Question: at which pressure does the density of GaP (zinc blende) reach 3.91 g/cm³, within 0.02 g/cm³? Calculations with PBE in the unnamed plane-wave code are used to find out. The available settings are -2, -1, 0, 0.9, 2.1, 4.5, 9, 15, 22.5 and 30 GPa, and no others can be run.

Starting at 30 GPa, the calculation gives 5.06 g/cm³. Pressure raises the density. With the value too high, that points to 9 GPa as the next setting. Result: 4.40 g/cm³. On a linear estimate the target lies at about -6.59 GPa. The closest setting that can be run is -2 GPa: 3.90 g/cm³. This meets the target of 3.91 g/cm³. Search ends.